### Selecting one of the sheets that contain chlorine by its ionisation energy

Among 12 sheets that contain chlorine, I looked for one with an ionisation energy of 8.91 eV within 0.06 eV, calculating the ionisation energy with HSE06 in VASP for one candidate at a time. The structures used here had been relaxed with PBEsol in advance. From earlier calculations, I compiled the band gap of all candidates, as listed below.

```
candidate     band gap (eV)
CdNi2Cl6                4.3
ZrHfSn2N4Cl4            2.6
AsCl3                   3.9
Bi2BrClO2               3.6
BiCl3                   4.4
TiCdCl6                 3.4
Sb2BrClO2               2.7
Mg3BrCl5                7.0
SbCl3                   3.7
CoCl2                   3.9
CuBiCl4                 2.3
GaCl3                   5.5
```

Among sheets that contain chlorine, a larger band gap has in earlier calculations mostly gone together with a higher ionisation energy, and I relied on this to choose the next candidate.

My first calculation was for Bi2BrClO2, giving 7.92 eV. That is too low. Moving to a larger band gap, I calculated GaCl3, whose band gap is 5.5 eV, and found 8.90 eV. With this result inside the tolerance, I identified this crystal as the one sought.